**A search among crystals of space group R3m for a given volume per atom**

We want to find, among 10 crystals of space group R3m, one whose volume per atom is 13.88 Å³ to within 0.90 Å³. Each candidate is calculated in turn with r2SCAN in the unnamed plane-wave code. Each candidate's mean atomic mass is known in advance, as shown in the following table.

```json
[
  {"candidate": "ZrRuSiN", "mean atomic mass (u)": 58.6},
  {"candidate": "HfC", "mean atomic mass (u)": 95.3},
  {"candidate": "TiWCO", "mean atomic mass (u)": 64.9},
  {"candidate": "Si3SnO8", "mean atomic mass (u)": 27.6},
  {"candidate": "MgZn4Te5", "mean atomic mass (u)": 92.4},
  {"candidate": "AlGaIn2Sb4", "mean atomic mass (u)": 101.7},
  {"candidate": "Rb4CdAsP", "mean atomic mass (u)": 80.0},
  {"candidate": "TiVCN", "mean atomic mass (u)": 31.2},
  {"candidate": "Zn5TeSeS3", "mean atomic mass (u)": 63.0},
  {"candidate": "ZrAs", "mean atomic mass (u)": 83.1}
]
```

Among crystals of space group R3m, a higher mean atomic mass has mostly gone together with a larger volume per atom in earlier results. We use this to choose the next candidate.

The search begins with AlGaIn2Sb4, at 32.12 Å³. The target lies below this value. The next crystal should have a lower mean atomic mass, and ZrRuSiN, at 58.6 u, is chosen. Its result is 14.44 Å³. This crystal meets the tolerance, and the search closes after two runs.